The aim is to identify the share of Al replaced by In for which the volume per atom of AlSb (zinc blende) equals 33.751 Å³ to within 0.300 Å³. This is addressed by calculations with UPET at the PET-OMAD-S level. The settings accessible to the calculations are restricted to 0, 25, 50, 75 and 100 %.

Starting at 50 %, the calculation yields 31.725 Å³.

This value is too low. Since a single run does not show in which direction the setting must be changed, a second calculation is performed at 25 %, which gives 30.341 Å³.

The last two runs define a straight line that meets the target near 87 %. The closest setting that can be used is 75 %, which gives 33.078 Å³.

Since the last step was in the right direction but insufficient, the setting is moved on to 100 %, giving 34.602 Å³.

The search was ended without a match. Although 33.751 Å³ lies between the results of 75 % and 100 %, adjacent in the set of available settings, both deviate by more than the tolerance. The nearest value, 33.078 Å³, was obtained with 75 %, and interpolation places the target at about 86 %.